At which biaxial strain in the (0001) plane does the volume per atom of BaSr2Ti3O9 (P-3m1) reach 12.48 Å³, within 0.02 Å³? We answer this with calculations using rigid-ion Morse in LAMMPS. The available settings are -0.5, 0, +0.5 and +1 %. Values between them cannot be run.

At 0 %, the first run gives 12.33 Å³. The next run uses +0.5 % and gives 12.42 Å³. This choice follows from two facts: the value so far is too low, and stretching a crystal usually gives it more volume. A straight line through the last two runs reaches the target at about +0.83 %. The nearest available setting is +1 %, and it gives 12.52 Å³. Settings +0.5 % and +1 % bracket the target of 12.48 Å³, yet both results lie outside the tolerance, and no setting exists between them. The best available result is therefore 12.52 Å³, obtained with +1 %. Drawing a straight line between the two results gives about +0.80 % as the point where the target would be reached.